In this exercise, the biaxial strain in the (0001) plane is varied until the density of Zr6CN3 (R3) lies within 0.02 g/cm³ of 7.19 g/cm³. The density is calculated with PBE in Quantum ESPRESSO. Keep in mind that calculations are possible at -4.5, -3, -1.5 and 0 % only.

Starting at -3 %, the result is 7.05 g/cm³. So far the result is too low, and it is known that stretching a crystal usually lowers its density. The search therefore continues with -4.5 % and obtains 7.18 g/cm³. The target of 7.19 g/cm³ is now met within the tolerance, and the search is complete.